Aim: to find which of 10 crystals of two elements has a maximum zone-centre phonon frequency without LO shift of 334.0 cm⁻¹, within 8.0 cm⁻¹. The maximum zone-centre phonon frequency without LO shift is calculated with PET-MAD-S 1.6 in UPET 0.3.1, one candidate at a time. Earlier calculations give the following values of bulk modulus for the candidates.

| candidate | structure | bulk modulus (GPa) |
|---|---|---|
| InP | zinc blende | 64 |
| In6Se7 | P2_1/m | 39 |
| Ca3Al | Fm-3m | 29 |
| NiSi2 | fluorite | 167 |
| MoN | WC type | 261 |
| NbAl5 | P6_322 | 108 |
| SnSb | rock salt | 57 |
| InP | wurtzite | 65 |
| HfNb | Cm | 104 |
| Ta2C | CdI2 type | 247 |

Earlier work on crystals of two elements shows that a higher bulk modulus is mostly found together with a higher maximum zone-centre phonon frequency without LO shift, and this is used to direct the search.

1. The search starts with HfNb, which gives 189.7 cm⁻¹.
2. This is too low, so a crystal with a higher bulk modulus is taken next: NiSi2, with 167 GPa. It gives 329.2 cm⁻¹.

That identifies the crystal in question, and the search stops here.